Target: a minimum direct gap of 0.621 eV, within 0.050 eV, among 9 crystals that contain gallium. Calculations run one candidate at a time, with LDA in GPAW. Relaxation was done separately, with PBEsol, ahead of these calculations.

The table gives the mean atomic mass of each candidate, known in advance.

| candidate | structure | mean atomic mass (u) |
|---|---|---|
| Ga2CdO4 | Cc | 45 |
| Ga4InBN6 | Cm | 41 |
| Ga4CdSnO8 | F-43m | 46 |
| Ga5InAs3P3 | Cm | 65 |
| GaIn2BN4 | Pm | 46 |
| Ga2In3N5 | Cm | 55 |
| GaC2N | P222_1 | 27 |
| AlGa3Sb4 | Pmm2 | 90 |
| Al3GaO6 | Pm | 25 |

Among crystals that contain gallium, a higher mean atomic mass has mostly gone with a smaller minimum direct gap in earlier results, so that guides which candidate to try. The first candidate is GaIn2BN4. Its minimum direct gap comes out as 0.755 eV. Since the value is too high, Ga5InAs3P3 is tried next for its higher mean atomic mass of 65 u. It gives 0.578 eV. Close enough to 0.621 eV, so this crystal is the one looked for.